This search covers 13 crystals that contain molybdenum. The target is a longitudinal speed of sound of 4.475 km/s, within 0.100 km/s. MACE-MPA-0 calculations in MACE 0.3.16 are run for one candidate at a time. Each candidate's mean atomic mass is already known. The table below shows these values.

```
candidate              mean atomic mass (u)
CrMo2N3 (P-3m1)                          48
YTaMo4 (F-43m)                          109
CoMoSi (half-Heusler)                    61
V3MoSi2 (Fmm2)                           51
TiRuMo2N4 (P3m1)                         50
WMoTe2O12 (P4/mmm)                       45
Zr3MoN2 (Imm2)                           66
TaMo2 (CdI2 type)                       124
VMoN2 (R-3m)                             44
Fe2CoMo3B3 (Amm2)                        55
HfMoTe2Se2 (P2/m)                       115
AgMo (P2_1/m)                           102
Ta2MoN3 (P3)                             83
```

Within crystals that contain molybdenum, the mean atomic masses and longitudinal speeds of sound from earlier results mostly move in opposite directions. A higher mean atomic mass thus points to a lower longitudinal speed of sound. This guides which candidate is tried next.

1. The search begins with Zr3MoN2, which gives a longitudinal speed of sound of 6.095 km/s.
2. The value is above the target. The next candidate needs a higher mean atomic mass. AgMo has 102 u and gives 4.469 km/s.

The tolerance is met by this crystal. The search took two runs in total.